Which of 12 crystals that contain calcium has a formation energy of −0.5607 eV/atom, to within 0.0900 eV/atom? The formation energy is obtained candidate by candidate from LDA calculations in SIESTA.

The mean nearest-neighbour distance of every candidate is known from earlier calculations and is given in the following table.

| candidate | structure | mean nearest-neighbour distance (Å) |
|---|---|---|
| Ca2NbSnO6 | P4/mmm | 2.15 |
| CaMg14Nb | P-6m2 | 3.02 |
| CaSnO2 | P4mm | 2.20 |
| CaSiGe | R3m | 2.65 |
| CaSn3Te4 | Pm-3m | 3.14 |
| BaCaLi2H6 | Fm-3m | 2.03 |
| CaZr2PbO6 | I-42m | 2.16 |
| CaPtO3 | Cmcm | 2.06 |
| Ca2MgS3 | P-3m1 | 2.70 |
| CaMg2BiP | P3m1 | 2.74 |
| Ba3CaRu2O9 | P-3m1 | 2.12 |
| CaCuP | P6_3/mmc | 2.52 |

Earlier results for crystals that contain calcium show that those with a larger mean nearest-neighbour distance mostly have a higher formation energy. This trend guides the choice of candidates. For the first candidate, BaCaLi2H6, the calculation gives −0.7351 eV/atom. As the result falls short of the target, the next candidate has a larger mean nearest-neighbour distance. This is CaPtO3, at 2.06 Å, which gives −2.0873 eV/atom. For CaPtO3, the value departs from the target rather than approaching it. The mean nearest-neighbour distance thus accounts for only part of the variation, and further candidates are needed. As the result falls short of the target, the next candidate has a larger mean nearest-neighbour distance. This is CaSiGe, at 2.65 Å, which gives −0.5208 eV/atom. This crystal is therefore the one sought, and the search ends.